Looking through crystals that contain barium for a suitable elastic constant C11

This part looks for a crystal among 13 crystals that contain barium whose elastic constant C11 is 289.3 GPa, with a tolerance of 8.0 GPa. Candidates are calculated one after the other with MACE-MPA-0, using MACE. From previous calculations, the formation energy is known for all of the candidates. These values are collected in the table.

| candidate | structure | formation energy (eV/atom) |
|---|---|---|
| Ba4Zr3SnO12 | P4/mmm | −3.12 |
| Ba2HfTiO6 | Fm-3m | −3.37 |
| BaSr2Sn3O9 | P-3m1 | −2.34 |
| Ba2LaRuO6 | R-3 | −2.52 |
| BaCdPt | P-6m2 | −0.57 |
| Ba2ZrHfO6 | Fm-3m | −3.45 |
| Ba3SnO | Pm-3m | −1.45 |
| BaCu2B2O6 | I4/mcm | −2.04 |
| Ba2SbPO6 | Fm-3m | −2.18 |
| PaBa2NdO6 | Fm-3m | −3.40 |
| BaSi3GeO9 | P-6c2 | −2.81 |
| BaSrRu2O6 | Fm-3m | −1.87 |
| BaSrPt10 | P6/mmm | −0.51 |

Among crystals that contain barium, the elastic constant C11 has mostly been found to decrease as the formation energy becomes higher in earlier results, so this helped decide which candidate to try next.

For the first candidate, Ba4Zr3SnO12, the calculated elastic constant C11 is 270.1 GPa. This is too low, so the next candidate has a lower formation energy: PaBa2NdO6, with −3.40 eV/atom. It gives 213.9 GPa. The result for PaBa2NdO6 does not follow the rule of thumb and lies further from the target. This means that other things besides the formation energy play a part, and the search goes on. Since the result is below the target, a crystal with a lower formation energy is chosen next. This is Ba2ZrHfO6, whose formation energy is −3.45 eV/atom, and it gives 294.0 GPa. This matches the target of 289.3 GPa within the tolerance, so the search among the crystals ends here.